Pressure required for a target lattice parameter c in Sn2Se6C (C222)

A target lattice parameter c of 7.1621 Å, with a tolerance of 0.0060 Å, is set for Sn2Se6C (C222). The required pressure is located by calculations with PBEsol in GPAW. Runs are possible only at the following settings: 0, 1.5, 3, 4.5 and 6 GPa.

At 0 GPa, a value of 7.2120 Å is obtained in the first run. Because pressure usually shortens the lattice parameters, and the value so far is too high, the search was moved to 3 GPa. A value of 7.1244 Å was found. The last two runs, joined by a straight line, point to about 1.7 GPa. The nearest setting that can be used is 1.5 GPa, where 7.1627 Å is found. The target of 7.1621 Å is thereby met within the tolerance. No further runs are needed.